# Finding the share of Sb replaced by P that gives GaSb (zinc blende) a chosen longitudinal speed of sound

Here we search for one setting. What share of Sb replaced by P brings the longitudinal speed of sound of GaSb (zinc blende) to 4.669 km/s? We accept any result within 0.100 km/s. The runs use UPET with PET-OMat-S. We can only run the calculation at a fixed set of settings. These are 0, 25, 50, 75 and 100 %.

Run one, at 100 %, gives 5.942 km/s.
The first run sat at the edge of the available settings. Its result was too high, so every remaining candidate lies on one side. We try 50 % and get 4.661 km/s.
That is within the tolerance, so the search ends.